## Sc2AlInN4 (Pmmm): setting the volume per atom by changing the biaxial strain in the (001) plane

For Sc2AlInN4 (Pmmm), the biaxial strain in the (001) plane is changed until the volume per atom is 11.141 Å³, within 0.020 Å³. All runs are done with PBEsol in VASP. Only the values -1.5, -0.75, 0, +0.75 and +1.5 % can be sampled in the calculations.

The starting point is 0 %. It gives 10.889 Å³.

The value is too low at this point. We moved to +0.75 %, since stretching a crystal usually gives it more volume. The new value is 11.017 Å³.

A linear estimate from the last two runs puts the target near +1.48 %. The closest setting is +1.5 %. It gives 11.144 Å³.

This result lies close enough to the target of 11.141 Å³. The search stops after three runs.

All runs described above are listed below in the order they were made.

| strain (%) | volume per atom (Å³) |
|---|---|
| 0 | 10.889 |
| 0.75 | 11.017 |
| 1.5 | 11.144 |